This search looks for the strain along [110] under uniaxial stress at which the Fermi velocity of K2InTl (F-43m) equals 5.374 ×10⁵ m/s, to within 0.008 ×10⁵ m/s. All runs are done with PBE in SIESTA. Only -2.4, -1.6, -0.8 and 0 % are possible as settings for the runs.

A first run at 0 % gives 5.536 ×10⁵ m/s. The first run used a setting at one end of the range, and its result was too high. Only settings on one side of it remain. The next run uses -1.6 % and gives 5.445 ×10⁵ m/s. A straight line through the last two points crosses the target at about -2.85 %. Of the available settings, -2.4 % is nearest. It gives 5.370 ×10⁵ m/s. This is within the tolerance, and the search ends after three runs.